### Selecting among crystals of space group Fm-3m that contain tungsten by formation energy

This search covered 11 crystals of space group Fm-3m that contain tungsten and sought a formation energy of 0.581 eV/atom, within 0.100 eV/atom. Each candidate was calculated individually with r2SCAN using VASP.

The mean atomic mass, already known for every candidate, is listed in the following table.

| candidate | mean atomic mass (u) |
|---|---|
| InW3 | 166.58 |
| Ba2MgWSe6 | 95.66 |
| WPb3S6 | 99.78 |
| NiWPb2O6 | 75.29 |
| Ba2MgWS6 | 67.52 |
| Ba3WSe6 | 106.97 |
| Sr2ZnWO6 | 52.05 |
| AuW3 | 187.12 |
| Ba2MgWO6 | 57.88 |
| Sr2MnWO6 | 51.00 |
| Ba2WMoO6 | 65.04 |

Previous results on crystals of space group Fm-3m that contain tungsten showed the mean atomic mass and the formation energy mostly rising together, those with a higher mean atomic mass having a higher formation energy. This guided the search.

The search started with WPb3S6 and obtained -0.186 eV/atom.

As the result was too low, Ba3WSe6 followed, with a higher mean atomic mass of 106.97 u. It gave -1.289 eV/atom.

Contrary to the guiding tendency, the result for Ba3WSe6 moved away from the target. Factors other than the mean atomic mass evidently played a role, and the search continued. To raise the result, we selected InW3, whose mean atomic mass of 166.58 u was higher, and obtained 0.569 eV/atom.

The result met the target of 0.581 eV/atom within the tolerance, and this crystal was taken as the one sought.